The task is to find which of 12 crystals of four elements has a formation energy of -1.29 eV/atom, within 0.10 eV/atom. The formation energy is calculated for one candidate at a time, with PBE in Quantum ESPRESSO 7.5.

Each candidate already has a calculated mean nearest-neighbour distance. The values are as follows.

```
candidate   structure  mean nearest-neighbour distance (Å)
AlInHgO4          R3m                                2.019
Ba2ZrTiO6       Fm-3m                                2.199
Al2Ni2CuPt       P4mm                                2.501
La2VRuO6       P4/mmm                                2.106
Ag2H2SO            Pm                                1.564
Zr2HfTi2N5     I4/mmm                                2.202
Zr2HfTiS8        C222                                2.477
Be3InAs2P       P-6m2                                2.308
MgCd2Ag4Sn       R-3m                                2.883
NbIrW2O8         Cmmm                                1.989
Y2ScInN4         C2/m                                2.343
Mn2CoCuSb2        R3m                                2.526
```

Among crystals of four elements, a larger mean nearest-neighbour distance mostly goes with a higher formation energy. Earlier results show this. The choice of candidate follows from it. The first candidate is AlInHgO4. Its formation energy comes out at -1.58 eV/atom. This lies below the target. The search moves to a larger mean nearest-neighbour distance. The candidate is La2VRuO6 (2.106 Å), and it gives -2.42 eV/atom. The value for La2VRuO6 lies further off than before. Other things besides the mean nearest-neighbour distance matter. The search proceeds. To bring the result up, Zr2HfTiS8 is calculated next, with a larger mean nearest-neighbour distance of 2.477 Å. It gives -1.38 eV/atom. This crystal is the one sought. The search ends.